Finding a crystal with a given electronic permittivity among crystals of space group Fm-3m that contain oxygen

We have 9 crystals of space group Fm-3m that contain oxygen and want the one with an electronic permittivity of 4.284, allowing 0.100. The electronic permittivity is calculated with PBE in VASP for one candidate at a time.

Earlier calculations give the minimum direct gap of each candidate, listed in the table below.

```
candidate  minimum direct gap (eV)
Ba2ZrPbO6                    1.984
TiSnPb2O6                    2.526
Ba2YBiO6                     1.961
Sr2HfGeO6                    4.191
SrTi2SnO6                    1.617
NaLaTi2O6                    1.777
Sr2TaAlO6                    3.598
Ba2YNbO6                     3.019
Ba2ZnMoO6                    2.346
```

We pick candidates with one trend in mind. In earlier results for crystals of space group Fm-3m that contain oxygen, a larger minimum direct gap mostly came with a lower electronic permittivity.

First we calculate Ba2ZrPbO6 and obtain 5.301. We need a lower result, which points to a larger minimum direct gap. TiSnPb2O6, with 2.526 eV, gives 7.093. This goes against the rule of thumb: TiSnPb2O6 takes us further from the target. Clearly the minimum direct gap is not the only factor, and the search goes on. We need a lower result, which points to a larger minimum direct gap. Sr2HfGeO6, with 4.191 eV, gives 4.308. The result is within the tolerance, and this crystal is the one the search was after.